For LaVO4 (I4_1/amd), the task is to tune the pressure until the mean nearest-neighbour distance is 1.8555 Å to within 0.0010 Å. The calculations were done with CHGNet 0.3.0 in the chgnet package. Keep in mind that runs are only possible at 0, 1.5, 3 and 4.5 GPa, so the answer has to be one of those settings.

At 4.5 GPa, the first calculation comes out at 1.8475 Å.

The current value is too low, and pressure usually brings the atoms closer together. That makes 3 GPa the sensible next step. It gave 1.8529 Å.

That was a step in the right direction but too small. At 1.5 GPa, further on, the result is 1.8588 Å.

The target of 1.8555 Å falls between the results for 1.5 GPa and 3 GPa, two neighbouring settings, yet neither one is close enough. 3 GPa comes nearest at 1.8529 Å. Interpolating linearly between them puts the target at roughly 2.3 GPa.